Finding the share of Ag replaced by Na that gives TaAg2SbO6 (R-3) a chosen volume per atom

This section describes a search: at which share of Ag replaced by Na does the volume per atom of TaAg2SbO6 (R-3) come to 12.45 Å³, within 0.02 Å³? The calculations were done with SevenNet-0, using SevenNet 0.13.0. Keep in mind that calculations can be run only at 0, 25, 50, 75 and 100 %, so the answer has to be one of these settings.

We start at 75 % and obtain 12.14 Å³.

Too low so far. We need a second point to see the trend, and a run at 100 % gives 12.04 Å³.

We reverse direction and run at 25 %, which gives 12.34 Å³.

We need to go further in the same direction, and 0 % gives 12.44 Å³.

With this result inside the tolerance, the search is complete. It took four runs in total.

For reference, every run is collected in the following table in the order it was carried out.

| share replaced (%) | volume per atom (Å³) |
|---|---|
| 75 | 12.14 |
| 100 | 12.04 |
| 25 | 12.34 |
| 0 | 12.44 |